### The maximum zone-centre phonon frequency without LO shift of crystals that contain bismuth and the closest match to a target

Among 16 crystals that contain bismuth, which one reaches a maximum zone-centre phonon frequency without LO shift of 594.89 cm⁻¹ within 20.00 cm⁻¹? MACE-MPA-0 calculations in MACE test one candidate at a time.

The table gives the bulk modulus of the candidates, known from earlier calculations.

```
candidate   structure  bulk modulus (GPa)
NiBi4          P4/nbm                44.7
ScFeBi2O6          R3               106.5
AuPdSn6Bi2         C2                48.4
YBi         rock salt                51.7
Al4BiSb3         Pmm2                52.1
Li6BiAs        P4/mmm                30.0
YAl2BiO6        P-3m1               165.7
NaZr2BiO6          R3               110.6
Al2AuBi2         C2/c                54.7
Na2VBiO6           R3                83.8
Bi4TeSeO4        Cmmm                86.0
LaLuBiP           R3m                67.3
Ba4NaBi3O      I4/mcm                24.2
GaAu2BiO4       P-3m1                96.7
ScAlBi2O6       P-6m2               132.4
Cr3Fe3Bi2       P-6m2                38.4
```

Earlier results for crystals that contain bismuth show that those with a higher bulk modulus mostly have a higher maximum zone-centre phonon frequency without LO shift. This guides the choice among the candidates.

First comes Cr3Fe3Bi2. Its maximum zone-centre phonon frequency without LO shift is 171.31 cm⁻¹. The value is too low. With a higher bulk modulus of 106.5 GPa, ScFeBi2O6 is next and gives 601.12 cm⁻¹. The result lies within the tolerance, so this crystal is the one sought. The search took two runs.